There are 13 films with (0001) faces to choose from, and the goal is a surface energy of 0.929 J/m² within 0.060 J/m². Candidates are calculated in turn with CHGNet 0.3.0 in the chgnet package.

The mean nearest-neighbour distance of each candidate is already known from earlier calculations:

```json
[
  {"candidate": "Ti(0001)", "crystal structure": "hcp", "film": "9.2 Å", "mean nearest-neighbour distance (Å)": 2.7500},
  {"candidate": "CrSi2(0001)", "crystal structure": "P6_222", "film": "4.2 Å", "mean nearest-neighbour distance (Å)": 2.3981},
  {"candidate": "NbGe2(0001)", "crystal structure": "P6_222", "film": "11.4 Å", "mean nearest-neighbour distance (Å)": 2.6866},
  {"candidate": "Mg2Au3(0001)", "crystal structure": "P-3m1", "film": "11.2 Å", "mean nearest-neighbour distance (Å)": 2.7433},
  {"candidate": "Fe3Co2(0001)", "crystal structure": "R-3m", "film": "8.2 Å", "mean nearest-neighbour distance (Å)": 2.3739},
  {"candidate": "TaGe2(0001)", "crystal structure": "P6_222", "film": "11.4 Å", "mean nearest-neighbour distance (Å)": 2.6733},
  {"candidate": "Cu(0001)", "crystal structure": "P6_3/mmc", "film": "4.1 Å", "mean nearest-neighbour distance (Å)": 2.5216},
  {"candidate": "Fe3Mo(0001)", "crystal structure": "P6_3/mmc", "film": "4.0 Å", "mean nearest-neighbour distance (Å)": 2.5205},
  {"candidate": "La(0001)", "crystal structure": "P6_3/mmc", "film": "6.1 Å", "mean nearest-neighbour distance (Å)": 3.5743},
  {"candidate": "WSn2(0001)", "crystal structure": "P6_222", "film": "7.5 Å", "mean nearest-neighbour distance (Å)": 2.7770},
  {"candidate": "Mn3Ir(0001)", "crystal structure": "P6_3/mmc", "film": "6.0 Å", "mean nearest-neighbour distance (Å)": 2.5136},
  {"candidate": "Fe2O3(0001)", "crystal structure": "R-3c", "film": "8.8 Å", "mean nearest-neighbour distance (Å)": 1.9397},
  {"candidate": "SiO2(0001)", "crystal structure": "P3_221", "film": "9.2 Å", "mean nearest-neighbour distance (Å)": 1.5973}
]
```

Earlier results for films with (0001) faces show that those with a larger mean nearest-neighbour distance mostly have a lower surface energy. That guides the choice of the next candidate.

Starting with Fe3Mo(0001), the calculated surface energy is 1.517 J/m². That is too high, so the next pick has a larger mean nearest-neighbour distance: WSn2(0001), with 2.7770 Å. It gives 0.109 J/m². Drawing a straight line through the last two results gives a mean nearest-neighbour distance of roughly 2.6276 Å. The closest remaining match is TaGe2(0001) at 2.6733 Å, with a result of 0.747 J/m². That is too low, so the next pick has a smaller mean nearest-neighbour distance: Cu(0001), with 2.5216 Å. It gives 0.897 J/m². That result is within the tolerance of the target, so this is the crystal the search was after.